**Selecting among films that contain zinc a crystal with a chosen band gap**

In this example we ask which of 10 films that contain zinc has a band gap of 0.760 eV, within 0.100 eV. The band gap is calculated for one candidate at a time, using PBEsol in VASP.

The following table gives the mean nearest-neighbour distance for every candidate. These values were obtained in earlier calculations.

```
candidate          crystal structure    film  mean nearest-neighbour distance (Å)
ZnCdTeSe(11-20)                 P3m1   8.5 Å                               2.5217
Mg2ZnO3(001)                    C2/m  11.3 Å                               2.0395
Zr4ZnPt(100)                    C2/m  10.9 Å                               2.7718
ZnSnBi2(11-20)                   R3m   6.9 Å                               2.7798
MgZnCd2S4(010)                    Cm   8.0 Å                               2.3641
ZnSiN2(010)                   Pna2_1   9.4 Å                               1.7771
Mg3ZnSe4(11-20)                 R-3m   9.6 Å                               2.5336
MgZn3Se2S2(11-20)               P3m1   5.9 Å                               2.3388
Mg2Zn3S5(11-20)                  R3m   3.9 Å                               2.2780
CdZnS2(11-20)                   P3m1   9.8 Å                               2.3609
```

Within films that contain zinc, earlier results show that the band gap is mostly smaller when the mean nearest-neighbour distance is larger. This observation guides the choice that follows.

The first candidate is Mg2ZnO3(001), with a calculated band gap of 1.956 eV.

This is too high, so we next choose a crystal with a larger mean nearest-neighbour distance: MgZnCd2S4(010), whose mean nearest-neighbour distance is 2.3641 Å. It gives 2.336 eV.

Against our expectation, MgZnCd2S4(010) takes us further from the target. Evidently the mean nearest-neighbour distance does not determine the result on its own. Since the value is too high, the next candidate should have a larger mean nearest-neighbour distance. We take ZnSnBi2(11-20) (2.7798 Å) and find 0.000 eV.

From a straight line through the last two results we estimate a mean nearest-neighbour distance of about 2.6446 Å. The best match among the remaining crystals is Mg3ZnSe4(11-20) (2.5336 Å), for which we find 0.724 eV.

With this result we have found the crystal we were looking for, and no further candidates need to be examined.